### The distance to the site's neighbours of AlAs (zinc blende) as a function of share of Al replaced by Zn

At which share of Al replaced by Zn does AlAs (zinc blende) have a distance to the site's neighbours of 2.4777 Å, within 0.0001 Å? Calculations with PBE in VASP provide the answer. The calculations can only be run at the following settings: 0, 3.7, 6.25 and 12.5 %.

The first run, at 12.5 %, gives 2.4713 Å. Since the first run, made at the end of the range, gave a value that was too low, every setting that could raise it lies on the same side. We take 6.25 % next and find 2.4776 Å. At 6.25 % the result is 2.4776 Å, which meets the target of 2.4777 Å after two runs.